Goal: a mean nearest-neighbour distance of 2.657 Å for HfSe2 (CdI2 type), within 0.001 Å, set by biaxial strain in the (0001) plane. All runs are PBE+D3(BJ) calculations in GPAW. The answer must come from runs at -1.6, -0.8, 0, +0.8 and +1.6 %, since these are the only settings that can be computed.

Starting at 0 % gives 2.669 Å. The current value is too high, and stretching a crystal usually moves its atoms apart. The search therefore moves to −0.8 %. The result there is 2.663 Å. The last two runs, joined by a straight line, meet the target at roughly −1.60 %. The next run is at −1.6 %: 2.657 Å. This is close enough to 2.657 Å. The search is complete.

Below, the runs appear in the order in which they were made, with their results.

<table>
<tr><th>strain (%)</th><th>mean nearest-neighbour distance (Å)</th></tr>
<tr><td>0</td><td>2.669</td></tr>
<tr><td>−0.8</td><td>2.663</td></tr>
<tr><td>−1.6</td><td>2.657</td></tr>
</table>